The aim is to find the biaxial strain in the (001) plane at which Fe3Ni (C2/m) has a net spin moment per atom of 2.10 μB (tolerance 0.01 μB). Calculations were run with TM in VASP. Before these calculations, all geometries had been optimised using PBEsol. The available settings are limited to -1.6, -0.8, 0, +0.8 and +1.6 %.

The search begins at 0 %, which yields 2.06 μB.

This is too low, and a single run does not show which direction to take, so a second run is made at −0.8 %. It gives 2.01 μB.

The last two runs, joined by a straight line, point to about +0.64 %. Taking the nearest available setting, +0.8 %, gives 2.08 μB.

A straight line through the last two runs reaches the target at about +1.26 %. The nearest available setting is +1.6 %, which gives 2.10 μB.

The result at +1.6 %, 2.10 μB, is within tolerance. In total, four runs were needed.